## Finding the strain along [0001] under uniaxial stress that gives AlInCdO4 (R3m) the band gap I want

To find the strain along [0001] under uniaxial stress at which AlInCdO4 (R3m) has a band gap of 1.032 eV (within 0.009 eV), I ran a series of PBE calculations with VASP 6.6.1. Runs are only possible at -2, -1, 0, +1 and +2 %, so the answer has to come from one of those settings.

The first run, at 0 %, gives 0.930 eV. The value is below the target. With only one run there is no way to know which direction helps, so a second calculation at -1 % follows and yields 0.978 eV. From a straight line through the last two runs, the target should be met at around -2.1 %. The closest setting is -2 %, and it gives 1.026 eV. This is close enough to the target of 1.032 eV, and the search ends after three runs.